**Finding the right biaxial strain in the (001) plane for a chosen volume per atom in Pt3IrMo4 (Pmm2)**

We look for the biaxial strain in the (001) plane that gives Pt3IrMo4 (Pmm2) a volume per atom of 14.70 Å³, within 0.02 Å³. Each run is a PET-MAD-S 1.6 calculation in UPET 0.3.1. Runs were possible at a fixed set of settings only. These were -2.25, -1.5, -0.75 and 0 %.

The first run is at -2.25 %. It gives 14.56 Å³. The current value is too low. Here the physics helps, since stretching a crystal usually gives it more volume. The next setting is therefore -0.75 %. It gives 14.87 Å³.

Draw a straight line through the last two points. It reaches the target near -1.57 %. At -1.5 %, the nearest option, the result is 14.71 Å³. This is close enough to the target of 14.70 Å³. The search stops after three runs.

Below is a list of every run, from first to last.

| strain (%) | volume per atom (Å³) |
|---|---|
| -2.25 | 14.56 |
| -0.75 | 14.87 |
| -1.5 | 14.71 |